Selecting among crystals of three elements by effective hole mass

Which of 11 crystals of three elements has an effective hole mass of 0.592 mₑ, within 0.090 mₑ? The effective hole mass is calculated with EV93 in VASP 6.6.1, one candidate at a time. The crystal structures were relaxed beforehand with r2SCAN.

The table lists the band gap of each candidate from earlier calculations.

| candidate | band gap (eV) |
|---|---|
| BaBe2P2 (I4/mmm) | 0.5 |
| LiAlS2 (I-42d) | 4.3 |
| ZrSiC2 (P6_3mc) | 0.9 |
| Ca4Bi2O (I4/mmm) | 0.9 |
| MgGa2Se4 (I-42m) | 1.8 |
| Li2GeSe3 (Imm2) | 1.0 |
| WSe3O12 (R-3) | 1.3 |
| MgHgTe2 (I-42d) | 1.2 |
| TiSiC2 (P6_3mc) | 1.1 |
| Al2GeSe (I-42d) | 1.6 |
| In2TeS4 (I4/m) | 1.9 |

Earlier results for crystals of three elements show that those with a larger band gap mostly have a larger effective hole mass. This trend guided the choice of candidates.

1. First, MgHgTe2 is calculated: 0.288 mₑ.
2. This is too low, so a crystal with a larger band gap is next: Al2GeSe, at 1.6 eV. It gives 0.561 mₑ.

The crystal matches the target of 0.592 mₑ. The search ends after two runs.